Matching a target formation energy of Sb3O7F (Cmmm) through adjustment of the share of Sb replaced by Nb

At which share of Sb replaced by Nb does the formation energy of Sb3O7F (Cmmm) come to -2.6282 eV/atom, within a tolerance of 0.0900 eV/atom? Calculations with LDA, carried out in SIESTA, are used to answer this. Runs were possible at 0, 33.3, 66.7 and 100 % only, and the discussion below is confined to these settings.

As a starting point, the calculation at 0 % gives -1.4915 eV/atom. The value obtained at the extreme setting used first is too high. This leaves only the settings on one side to be examined, beginning with 66.7 %, for which the calculation gives -2.6201 eV/atom. The deviation from the target is within the tolerance. The search is accordingly complete after two runs.